My question here is simple: what strain along [100] under uniaxial stress brings the minimum direct gap of Ta2O5 (C2/c) to 4.71 eV, give or take 0.01 eV? To find out, I ran G0W0@r2SCAN calculations in VASP. The geometries were relaxed beforehand, using HSE06. I could only run the calculations at 0, +0.75, +1.5 and +2.25 %, so the answer has to come from those settings.

At 0 %, the result is 4.92 eV. At the edge of the available range, the first setting gives a value above the target. The search is thus restricted to one side. Setting +1.5 % is tried next and yields 4.79 eV.

The linear estimate from the last two runs is about +2.42 %. The nearest setting I can use is +2.25 %, which gives 4.72 eV. This falls within the tolerance, and I stopped there.

Here is the full record of those runs, in the order they were made.

| strain (%) | minimum direct gap (eV) |
|---|---|
| 0 | 4.92 |
| 1.5 | 4.79 |
| 2.25 | 4.72 |